Which of 10 crystals of four elements has a shear modulus of 86.2 GPa, within 2.0 GPa? We calculate the shear modulus with PET-OMat-S in UPET 0.3.1, one candidate at a time. For each candidate, the volume per atom is already known from previous calculations. The table collects these values.

| candidate | structure | volume per atom (Å³) |
|---|---|---|
| MnCoPt2B2 | Cm | 11.0 |
| InCuAu2Sn2 | Immm | 21.0 |
| Zr2PtWSi4 | Pm | 16.6 |
| MnFePdPt | Pmm2 | 14.4 |
| TaMnAlNi | F-43m | 13.4 |
| CrAl3Cd2S8 | R-3m | 19.8 |
| Fe2Co3NiO8 | R-3m | 10.0 |
| Al3In3As4P2 | Cm | 25.4 |
| Ta2NbW3C6 | Cm | 11.1 |
| BaCoSeO | Cmcm | 21.7 |

The choice of the next candidate follows a trend seen in earlier results for crystals of four elements: a larger volume per atom mostly comes with a lower shear modulus.

The search starts with Zr2PtWSi4. Its shear modulus is 58.8 GPa. This result is too low, so we turn to a crystal with a smaller volume per atom: TaMnAlNi, whose volume per atom is 13.4 Å³. It gives 67.4 GPa. Since the result falls short of the target, the next candidate has a smaller volume per atom. We take Ta2NbW3C6 (11.1 Å³) and find 194.0 GPa. After three runs, the search ends without a match. The results so far, together with the rule that guides the search, place the wanted crystal at a volume per atom between 11.1 Å³ and 13.4 Å³, but none of the untried candidates falls in that range. The closest result belongs to TaMnAlNi, at 67.4 GPa.